**Density of ScGaN2 (R-3m) as a function of biaxial strain in the (0001) plane**

The aim is to find the biaxial strain in the (0001) plane at which the density of ScGaN2 (R-3m) reaches 5.907 g/cm³, within 0.009 g/cm³. Calculations with LDA in SIESTA 5.4.2 are used to answer this. Runs can be carried out at -1, -0.5, 0, +0.5 and +1 %, and at no other settings.

For the first run, at +0.5 %, the value obtained is 5.812 g/cm³.

As the result is too low and stretching a crystal usually lowers its density, the search moves to 0 %. That run gives 5.856 g/cm³.

Drawing a straight line through the two most recent results puts the target near -0.58 %. The closest setting that can be used, -0.5 %, yields 5.901 g/cm³.

In total three runs were needed, as this result falls within the tolerance.

In order of execution, the runs are summarized in the table below.

```
strain (%)  density (g/cm³)
0.5                   5.812
0                     5.856
-0.5                  5.901
```